We search for the pressure that brings the density of NaBiS2 (R-3m) to 5.55 g/cm³. The tolerance is 0.03 g/cm³. All runs use PET-OMat-S+D3(BJ) in UPET 0.3.1. We can run at 0, 1.5, 3 and 4.5 GPa. No other settings are possible.

We start at 0 GPa. The result is 5.30 g/cm³. The current value is too low. The next setting follows from physics, because pressure raises the density. We choose 3 GPa. It yields 5.61 g/cm³. The results at 0 GPa and 3 GPa bracket the target. So we try 1.5 GPa, which lies between them. The result is 5.46 g/cm³. The target of 5.55 g/cm³ lies between the results for 1.5 GPa and 3 GPa. Neither result is within the tolerance. The closer one is 3 GPa, with 5.61 g/cm³. A straight line between the two results reaches the target at about 2.4 GPa.